The task is to find the biaxial strain in the (0001) plane at which MgZn2SeS2 (P3m1) has an in-plane stress of −0.609 GPa, to within 0.100 GPa. The calculations use PBEsol in VASP 6.6.1. The runs were limited to -1, -0.5, +0.5 and +1 %, and any answer has to be chosen from among these settings.

The first run, at −1 %, gives −1.299 GPa. The value so far is too low. Since more stretching needs more tensile stress, the next setting to try is +0.5 %, which gives 0.621 GPa. Drawing a straight line through the last two points gives about −0.46 % for the target. The nearest setting we can use is −0.5 %. It gives −0.641 GPa. This is within the tolerance, so the search ends here.

The complete set of runs described here is given in the table that follows, in chronological order.

```json
[
  {"strain (%)": -1, "in-plane stress (GPa)": -1.299},
  {"strain (%)": 0.5, "in-plane stress (GPa)": 0.621},
  {"strain (%)": -0.5, "in-plane stress (GPa)": -0.641}
]
```